To find the pressure that brings the band gap of SrBiSbO6 (P312) to 1.941 eV (within 0.008 eV), a series of PBEsol calculations was run in VASP. Only the following settings can be checked: 0, 5, 10, 15 and 20 GPa.

At 20 GPa, the starting point, the result is 1.962 eV. The first run used the setting at one end of the range, and its value came out too high. Only settings on one side remain, so 10 GPa is next. It gives 1.901 eV.

A straight line through the last two runs reaches the target at about 16.6 GPa. The nearest available setting is 15 GPa, which gives 1.942 eV. Since this is within tolerance, the search ends after three runs.